Among 13 crystals of space group P3m1, a crystal is sought with an effective electron mass of 0.380 mₑ, within a tolerance of 0.020 mₑ. The effective electron mass of each candidate is calculated in turn with PBEsol, using VASP.

Previous calculations supply the following values of the minimum direct gap for the candidates.

<table>
<tr><th>candidate</th><th>minimum direct gap (eV)</th></tr>
<tr><td>Pb3TeSeS</td><td>0.36</td></tr>
<tr><td>ScAl3N4</td><td>3.02</td></tr>
<tr><td>Zr2HfPb3O9</td><td>2.98</td></tr>
<tr><td>Cs3BiSbBr9</td><td>2.09</td></tr>
<tr><td>GaAl3As4</td><td>1.05</td></tr>
<tr><td>Mg3BeO4</td><td>3.92</td></tr>
<tr><td>Al3In5N8</td><td>0.50</td></tr>
<tr><td>MgZn3Se2S2</td><td>1.48</td></tr>
<tr><td>GaB3P2N2</td><td>0.53</td></tr>
<tr><td>Si4PbC5</td><td>1.06</td></tr>
<tr><td>SiC7</td><td>3.05</td></tr>
<tr><td>Y3Al2GaN6</td><td>1.74</td></tr>
<tr><td>NaLi5As2</td><td>1.21</td></tr>
</table>

Previous results for crystals of space group P3m1 indicate that the effective electron mass is mostly larger where the minimum direct gap is larger. This relation informs the selection. For Y3Al2GaN6, the first candidate, the calculation yields 0.251 mₑ. This result is too low, so a crystal with a larger minimum direct gap is taken next: Cs3BiSbBr9, with a minimum direct gap of 2.09 eV. It gives 0.360 mₑ. This identifies the crystal sought, and the search concludes after two runs.